Screening crystals that contain zinc by band gap

Which of these 11 crystals that contain zinc has a band gap of 2.586 eV, give or take 0.100 eV? We work through them one by one with HSE06 runs in VASP 6.6.1. The crystal structures were relaxed beforehand with PBEsol.

The mean atomic mass of each candidate is already known:

```
candidate           mean atomic mass (u)
Zn4CdS5 (I-4m2)                       53
Mg3ZnSe2S2 (P3m1)                     45
NbZn2AsO7 (C2/m)                      37
ZnHg5BiAsP2 (Amm2)                   141
ZnCdTe2 (P3m1)                       108
ZnAlInO4 (R3m)                        39
MnZn3Te3Se (Amm2)                     89
ZnPbTeS (R3m)                        108
Zn3BeTe4 (P3m1)                       89
Zn3Hg3Se5S (P3m1)                    102
MgZnO2 (I-42d)                        30
```

In earlier results for crystals that contain zinc, those with a higher mean atomic mass mostly showed a smaller band gap. So we lean on the mean atomic mass when choosing.

ZnHg5BiAsP2 goes first and gives 0.000 eV.

Below target. Next is Zn3BeTe4, with a lower mean atomic mass (89 u). Result: 2.543 eV.

So this crystal is the one the search was after. Done after two runs.